Question: at which pressure does the lattice parameter c of MgNi4Ge (P-6m2) come to 4.918 Å, within 0.007 Å? I answer it with PBEsol calculations in VASP 6.6.1. I have no settings other than 0, 5, 10 and 15 GPa to work with.

First run, at 10 GPa: 4.871 Å. I need to correct a value that is too low. Given that pressure usually shortens the lattice parameters, the setting to try is 0 GPa. It yields 4.965 Å. From a straight line through the last two runs: about 5.0 GPa. Next run at 5 GPa, the closest I can use. Result: 4.915 Å. That is within the tolerance, so I stop here.